### Which strain along [11-20] under uniaxial stress gives Ca3AsPO8 (R3m) the wanted band gap?

For Ca3AsPO8 (R3m), the task is to find the strain along [11-20] under uniaxial stress at which the band gap comes to 6.38 eV, give or take 0.01 eV. The runs were done with HSE06@PBE in GPAW. The structures were not relaxed with the same method. That step had been done with PBEsol beforehand. Since the calculations can only be done at 0, +1, +2 and +3 %, the question really comes down to which of these settings gets closest.

I started at 0 %, which gives 6.43 eV. Starting at an extreme setting has a useful consequence here: the value was too high, so every remaining candidate lies on the same side. The next run used +2 % and returned 6.34 eV. Drawing a straight line through the last two results puts the target at roughly +1.1 %. The closest setting I could use is +1 %, and it gives 6.38 eV. That is close enough to 6.38 eV, so no further runs were needed.